Finding a target effective hole mass among crystals that contain indium

Among 13 crystals that contain indium, which one has an effective hole mass of 0.793 mₑ, within 0.030 mₑ? I find out with PBE calculations in VASP 6.6.1, one crystal at a time. Here is the minimum direct gap of each candidate, as known from previous calculations.

| candidate | structure | minimum direct gap (eV) |
|---|---|---|
| Sc2Al3InN6 | C2/m | 2.0 |
| Sc6AlInN8 | Pmmm | 0.5 |
| GaInSn2O6 | R3 | 1.5 |
| Al7InN8 | P3m1 | 1.4 |
| ScAl6InN8 | R-3m | 2.2 |
| Al3InP4 | P3m1 | 1.7 |
| Al2InSbAs2 | Cm | 0.6 |
| Al2Ga3In3N8 | P3m1 | 0.5 |
| Al4InSb5 | R3m | 0.6 |
| Ga4InN5 | R3m | 0.5 |
| Sr2YInTe5 | Cmc2_1 | 0.8 |
| Sc4InB2N7 | Cm | 0.9 |
| Al3In2As5 | C2 | 0.8 |

I choose the candidates using a trend from earlier results: among crystals that contain indium, the effective hole mass is mostly larger where the minimum direct gap is larger.

1. My first calculation is for Al2Ga3In3N8, which gives 0.371 mₑ.
2. The result is below the target. I therefore choose Sc4InB2N7, with a larger minimum direct gap of 0.9 eV, and get 0.617 mₑ.
3. A straight line through the last two results puts the target at a minimum direct gap of about 1.2 eV. Of the candidates left, Al7InN8 comes nearest (1.4 eV), and it gives 0.811 mₑ.

It matches the target of 0.793 mₑ within the tolerance, so this is the crystal I was looking for.